**Control of the transverse strain of LaCuS2 (P2_1/c) by the strain along [010] under uniaxial stress**

The aim is to find the strain along [010] under uniaxial stress that brings the transverse strain of LaCuS2 (P2_1/c) to -0.66 % within 0.07 %. We calculate this with PBE in SIESTA 5.4.2. We compute this quantity only at -2, -1, +1 and +2 %.

A first calculation at +1 % gives -0.32 %.

The value so far is too high. Since a crystal that is stretched in one direction usually shrinks across it, the next run uses +2 %, which gives -0.64 %. This run satisfies the tolerance and completes the search.